## Determination of the biaxial strain in the (001) plane at which W4SeS7 (Pm) attains a given density

At what biaxial strain in the (001) plane does the density of W4SeS7 (Pm) come to 8.21 g/cm³? A result within 0.02 g/cm³ is accepted, and each run is made with PBE+D3(BJ) in VASP 6.6.1. Calculations can be carried out at the following settings only: -2.4, -1.6, -0.8 and 0 %.

The first run, at 0 %, gives 8.11 g/cm³.

It is known that stretching a crystal usually lowers its density. With the current value too low, the setting is therefore moved to -1.6 %, and 8.33 g/cm³ is obtained.

A straight line through the last two runs reaches the target at about -0.73 %. The nearest available setting is -0.8 %, which gives 8.22 g/cm³.

The target of 8.21 g/cm³ is thus met within the tolerance, and the search is complete after three runs.